Search for the thickness of a film with (100) faces that sets the band gap of WO3 (P4/ncc)

At what thickness of a film with (100) faces does the band gap of WO3 (P4/ncc) reach 1.43 eV, within 0.07 eV? Calculations with PBEsol in GPAW are used to answer this. Calculations are available only at 5.3, 7.9, 10.5 and 13.2 Å.

The search begins at 7.9 Å, with a result of 1.64 eV.

Being above the target, this result alone does not show which way to move. A run at 13.2 Å gives 1.06 eV.

The runs at 7.9 Å and 13.2 Å lie on either side of the target. At 10.5 Å, between them, the value is 1.44 eV.

The target value 1.43 eV is reached within the tolerance, which ends the search.

The following table collects every run described above, ordered as they were carried out.

| thickness (Å) | band gap (eV) |
|---|---|
| 7.9 | 1.64 |
| 13.2 | 1.06 |
| 10.5 | 1.44 |